Which of 11 films with (110) faces has an electron affinity of 3.56 eV, within 0.10 eV? Calculations with rSCAN in GPAW, one candidate at a time, can find out. The atoms sit where a prior relaxation with PBEsol placed them. The table below lists the band gap of each candidate, taken from earlier calculations.

```json
[
  {"candidate": "LiCl(110)", "crystal structure": "rock salt", "film": "5.4 Å", "band gap (eV)": 5.271},
  {"candidate": "LiH(110)", "crystal structure": "rock salt", "film": "9.8 Å", "band gap (eV)": 3.401},
  {"candidate": "GaCuSe2(110)", "crystal structure": "I-42d", "film": "7.9 Å", "band gap (eV)": 1.386},
  {"candidate": "GaP(110)", "crystal structure": "zinc blende", "film": "3.9 Å", "band gap (eV)": 2.125},
  {"candidate": "GeS2(110)", "crystal structure": "I-42d", "film": "9.8 Å", "band gap (eV)": 2.263},
  {"candidate": "Ge(110)", "crystal structure": "diamond", "film": "10.0 Å, H-capped", "band gap (eV)": 0.978},
  {"candidate": "Na2Te(110)", "crystal structure": "antifluorite", "film": "10.2 Å", "band gap (eV)": 2.555},
  {"candidate": "CdTe(110)", "crystal structure": "zinc blende", "film": "11.4 Å", "band gap (eV)": 1.720},
  {"candidate": "SiGe(110)", "crystal structure": "zinc blende", "film": "9.8 Å, H-capped", "band gap (eV)": 1.305},
  {"candidate": "ZnSnAs2(110)", "crystal structure": "I-42d", "film": "8.3 Å", "band gap (eV)": 0.636},
  {"candidate": "AlP(110)", "crystal structure": "zinc blende", "film": "5.8 Å", "band gap (eV)": 0.588}
]
```

Previous results offer a hint for films with (110) faces: where the band gap is larger, the electron affinity is mostly smaller.

1. A calculation for Na2Te(110) opens the search and yields 2.37 eV.
2. Since the value is below the target, SiGe(110) follows, its band gap of 1.305 eV being smaller. It returns 3.39 eV.
3. A linear estimate aims at a band gap of about 1.097 eV, and Ge(110), at 0.978 eV, is the nearest candidate remaining. It gives 3.60 eV.

That matches the target of 3.56 eV, so this crystal is the one sought.